Search among crystals of four elements for a specified mean nearest-neighbour distance

Using UPET with PET-MAD-S 1.6, the mean nearest-neighbour distance is calculated for candidates from 11 crystals of four elements, one at a time, until one reaches 2.2368 Å within 0.0300 Å.

The search is guided by the mean atomic mass, which is already known for all candidates:

| candidate | structure | mean atomic mass (u) |
|---|---|---|
| Cs2Mg2SbP | P4mm | 78 |
| K2Sn2CS | P3m1 | 60 |
| Y3Al2InN6 | P3m1 | 43 |
| Zn2InCuSe4 | I-42m | 78 |
| K2CdSe2O6 | R-3m | 40 |
| AlIn3AsN3 | Pmmm | 61 |
| VAlSn2O8 | I-4 | 37 |
| Ti2TaSi3C6 | P3m1 | 36 |
| CuGePF | P4/mmm | 47 |
| Li2MoGeSe6 | R-3 | 66 |
| AuPd2SnSb | P3m1 | 130 |

Earlier results for crystals of four elements show that those with a higher mean atomic mass mostly have a larger mean nearest-neighbour distance, and this guides the choice of candidates. A first calculation, for Zn2InCuSe4, returns 2.4516 Å. Since the result is above the target, AlIn3AsN3 is chosen next for its lower mean atomic mass of 61 u. Its result is 2.2264 Å. This crystal is therefore the one being looked for.